The density is calculated with rev-vdW-DF2 in CP2K for one candidate at a time, until one of 9 crystals that contain sulfur gives 2.9 g/cm³ within 0.1 g/cm³. Known values of the mean atomic mass for all candidates are as follows.

```
candidate     structure  mean atomic mass (u)
Sn2SeS             R-3m                 87.11
LiInSeS      I2_12_12_1                 58.20
ReWMoS6              Cm                 73.15
Zn3Cd2SeS4          R3m                 62.82
W3MoTe3SeS4          Pm                103.12
Mg4Se3S           P-43m                 45.77
GeSnS2              R3m                 63.86
Pb2SeS             R-3m                131.36
NbPtSe2S2          C2/m                 85.01
```

The choice is guided by a trend seen in earlier results for crystals that contain sulfur: the mean atomic mass and the density mostly rise together.

1. For GeSnS2, the first candidate, the density comes out as 4.6 g/cm³.
2. Since the value is too high, Mg4Se3S is calculated next for its lower mean atomic mass of 45.77 u. The result is 2.9 g/cm³.

This matches 2.9 g/cm³ within the tolerance, so the search is concluded with this crystal.